For FePt3 (P4/mmm), we search for the strain along [100] under uniaxial stress at which the density equals 18.860 g/cm³ within 0.007 g/cm³. All runs use LDA in VASP. Runs are possible at -0.8, 0, +0.8 and +1.6 %, and at no other setting.

At 0 %, the first calculation yields 18.954 g/cm³.
We know that stretching a crystal usually lowers its density. With the current value too high, this points to +0.8 %, which yields 18.908 g/cm³.
Through the last two results, a straight line hits the target near +1.63 %. At +1.6 %, the nearest setting we can use, we get 18.859 g/cm³.
With this run the target 18.860 g/cm³ is met within the tolerance. The search is complete after three runs.